Identifying a candidate with the required ionisation energy among films that contain aluminium

The aim is to find which of 10 films that contain aluminium has an ionisation energy of 5.659 eV, to within 0.030 eV. The ionisation energy is calculated for one candidate at a time with HSE06@PBE in GPAW. The geometries used here are not relaxed with the same method as the properties. They come from an earlier relaxation with PBEsol. The candidates and their band gap, as obtained in earlier calculations, are tabulated below.

```
candidate	crystal structure	film	band gap (eV)
Al2GaInS6(010)	Cm	7.4 Å	1.7
AlIn3P4(11-20)	P3m1	4.1 Å	2.8
AlGa2In3P6(100)	C2	6.0 Å	1.3
Al3SbAs2(11-20)	P3m1	8.3 Å	1.5
AlGa4InAs6(010)	Cm	6.1 Å	0.8
AlAs(10-10)	wurtzite	6.9 Å	2.3
AlGaInSb3(100)	Imm2	8.9 Å	1.2
Al2AsP(11-20)	R3m	11.8 Å	1.8
LiAlF4(110)	P-43m	11.7 Å	8.8
Al4GaP5(100)	Imm2	5.8 Å	1.0
```

For films that contain aluminium, previous results indicate that the ionisation energy is mostly higher where the band gap is larger, and the search makes use of this.

First to be calculated is Al2GaInS6(010), with an ionisation energy of 6.130 eV. With the value above the target, a candidate with a smaller band gap is needed, and Al4GaP5(100) (1.0 eV) gives 6.033 eV. This is too high, so a crystal with a smaller band gap comes next: AlGa4InAs6(010), whose band gap is 0.8 eV. It gives 5.489 eV. The search ends without a match. Judging by the results so far and the rule used to guide the search, the sought crystal should have a band gap between 0.8 eV and 1.0 eV, yet none of the untried candidates falls within that range. The closest result was that of AlGa4InAs6(010), at 5.489 eV.